**The share of Sr replaced by Ca at which SrSi2 (I4_1/amd) attains a specified lattice parameter a**

For SrSi2 (I4_1/amd), the question is which share of Sr replaced by Ca yields a lattice parameter a of 6.2156 Å, within 0.0100 Å. The answer is sought through PBEsol calculations performed with GPAW. The runs were restricted to 0, 25, 50, 75 and 100 %, and no other settings can be evaluated.

The first run, at 75 %, gives 6.0568 Å. This is too low. As a single run does not show which direction to take, a second run is made at 50 %. It gives 6.1166 Å.

A linear estimate from the last two results places the target near 9 %. At 0 %, the closest setting available, the value is 6.2213 Å. The target is thereby reached within the tolerance, which ends the search after a total of three runs.